### Searching crystals of three elements for a wanted effective electron mass

We search 12 crystals of three elements for an effective electron mass of 0.30 mₑ, within 0.02 mₑ. Each candidate needs its own calculation. These use PBEsol in VASP. We start from known values. The table shows the band gap of each candidate, taken from earlier calculations.

```
candidate              band gap (eV)
Cs2MnF4 (I4/mmm)                2.55
InSnBr3 (Pnma)                  1.70
Ti3GeO8 (P2/m)                  1.57
AlAgS2 (I-42d)                  1.83
HfInAu (half-Heusler)           0.37
Zn5Te4Se (I-4m2)                1.09
Ba2SbCl (R-3m)                  0.72
AsNO (I2_12_12_1)               2.06
CsInS2 (R-3m)                   1.90
ScTaO4 (P-4m2)                  2.49
Cd3Se2S (Cmc2_1)                0.71
GaInS3 (R-3)                    0.48
```

Earlier results for crystals of three elements show a trend. Those with a larger band gap mostly have a larger effective electron mass. We use this to choose the next candidate. First comes Cs2MnF4. The calculated effective electron mass is 0.43 mₑ. Too high. We move to a smaller band gap and choose AsNO (2.06 eV). The result is 0.49 mₑ. The value for AsNO is further from the target than before. The band gap alone does not decide the outcome. We keep searching. We are above the target. Next is Ti3GeO8, with a smaller band gap of 1.57 eV. Its result is 0.78 mₑ. With Ti3GeO8, the result moved in the wrong direction. The rule of thumb failed here. Other factors besides the band gap must matter. The search goes on. We are above the target. Next is HfInAu, with a smaller band gap of 0.37 eV. Its result is 0.30 mₑ. The result is close enough to the target. This crystal is the answer.